This search goes through 12 crystals that contain tungsten to find one with a band gap of 2.625 eV, within 0.060 eV. Candidates are calculated one by one with HSE06, using VASP. The crystal structures were relaxed beforehand with a different method, rVV10.

The mean atomic mass is known for all candidates and is given below.

```
candidate         mean atomic mass (u)
W3MoSe8 (P-6m2)                  106.6
WMoO6 (Pm)                        47.0
WTe2 (CdI2 type)                 146.3
WS2 (P6_3/mmc)                    82.7
WTeS (P3m1)                      114.5
W4TeS7 (P3m1)                     90.6
WSe2 (P6_3/mmc)                  113.9
W4Te7Se (Pm)                     142.3
W3MoO8 (P-6m2)                    64.6
W3MoS8 (P-6m2)                    75.3
WTe2 (Pa-3)                      146.3
WO2 (P6_3/mmc)                    71.9
```

For crystals that contain tungsten, earlier results give a useful rule: when the mean atomic mass is higher, the band gap is mostly smaller. The choice below follows this rule.

Candidate 1 is WTeS, with a calculated band gap of 0.000 eV. The result is below the target. The next choice is a crystal with a lower mean atomic mass: WMoO6, at 47.0 u. It gives 2.609 eV. This crystal meets the target of 2.625 eV within the tolerance. The search ends here, after two runs.